This search determines which of 8 crystals that contain magnesium reaches a band gap of 6.88 eV within 0.09 eV. The band gap is obtained with LC-ωPBE in VASP, for one candidate per run. The geometries are those obtained from an earlier relaxation with r2SCAN. Each candidate is listed with its mean atomic mass, which does not need to be calculated.

```
candidate  structure  mean atomic mass (u)
MgGa2Se4       I-42m                    69
Ba3MgO4        Pm-3m                    63
MgO        rock salt                    20
BaMg3O4        Pm-3m                    34
SrMgTi2O6      Fm-3m                    30
Mg2TeS          R-3m                    52
BaMgO2        P4/mmm                    48
MgAl2Se4       I-42m                    56
```

For crystals that contain magnesium, earlier results indicate that mean atomic mass and band gap mostly move in opposite directions: a higher mean atomic mass goes with a smaller band gap. This relation is used to select candidates.

1. Candidate 1: MgO. Calculated band gap: 12.29 eV.
2. Since the value exceeds the target, the search moves to a higher mean atomic mass. Ba3MgO4, at 63 u, gives 6.84 eV.

The result agrees with the target of 6.88 eV within the tolerance. This crystal is therefore the one sought, found after two runs.